Below, 12 crystals that contain cadmium are examined one at a time until one has an effective hole mass within 0.050 mₑ of 1.062 mₑ. Each effective hole mass is calculated with PBE in CP2K. All crystal structures were first relaxed with PBEsol, and the calculations were then done on those structures. The band gap of each candidate is known from earlier calculations and is listed below.

| candidate | band gap (eV) |
|---|---|
| CdSe (P6_3mc) | 0.6 |
| Mg2ZnCdW4O16 (C2) | 3.1 |
| ZnCd3S4 (Pm) | 1.2 |
| Mg4CdS5 (I-4m2) | 2.7 |
| Zn3CdS4 (P3m1) | 1.6 |
| CdPbTeSO6 (Pm) | 2.2 |
| CdPbTe2 (Cm) | 0.8 |
| Mg4Cd4Se3S5 (R3m) | 1.1 |
| CdCO3 (R-3c) | 2.9 |
| HfCdAs2O8 (I-4m2) | 2.9 |
| Zn5CdSe3S3 (Cm) | 1.5 |
| Mg3CdO4 (Cm) | 2.0 |

We rely on a trend seen in earlier results for crystals that contain cadmium. Those with a larger band gap mostly have a larger effective hole mass.

We start with CdSe. Its effective hole mass is 0.161 mₑ. Since the value falls short of the target, Mg3CdO4 was taken next because of its larger band gap of 2.0 eV. The result is 1.102 mₑ. This crystal is the one the search was for. It took two runs to find it.